At which pressure does CeGd3O4 (Amm2) attain a density of states at the Fermi level of 0.782 states/eV per atom (tolerance 0.004 states/eV per atom)? This is addressed with PBE calculations performed in the unnamed code. Calculations are available only at the following settings: 0, 5, 10 and 15 GPa.

The first run, at 0 GPa, gives 0.869 states/eV per atom. With the first result, obtained at the end of the range, exceeding the target, the remaining candidates all lie on one side. 5 GPa follows and yields 0.825 states/eV per atom. Taking the last two results as linear gives about 9.9 GPa for the target. The nearest available setting is 10 GPa, with 0.795 states/eV per atom. The last step moved toward the target but not far enough. The next run, at 15 GPa, gives 0.781 states/eV per atom. As this is within tolerance of the target value, no further runs are needed.